The share of Ga replaced by Al at which the lattice parameter c of Ga2In2AsP3 (R3m) reaches 13.704 Å, within 0.007 Å, is sought. It is determined by calculations with GFN1-xTB in tblite 0.8.0. Calculations are available only at the settings 0, 25, 50, 75 and 100 %.

The initial run is carried out at 50 % and gives 13.630 Å. This is too low. Since one run does not show which direction to take, a second run is made at 0 %, giving 13.705 Å. With this result inside the tolerance, the search is complete after two runs. From interpolation between the runs, about 0.7 % is estimated for exactly 13.704 Å.